The question is which thickness of a hydrogen-capped film with (110) faces brings the ionisation energy of SiC (zinc blende) to 5.233 eV, within 0.005 eV. It is answered by LDA calculations carried out with GPAW. The calculations used crystal structures relaxed with PBEsol. Runs are available at 4.6, 7.7, 10.8 and 13.9 Å and at no intermediate or further settings.

Starting at 10.8 Å, the calculated value is 5.248 eV.

Too high a value was obtained. With only one run the direction is unknown, so a second one is done at 13.9 Å. It gives 5.235 eV.

The result is within the tolerance, which ends the search. In total, two runs were needed.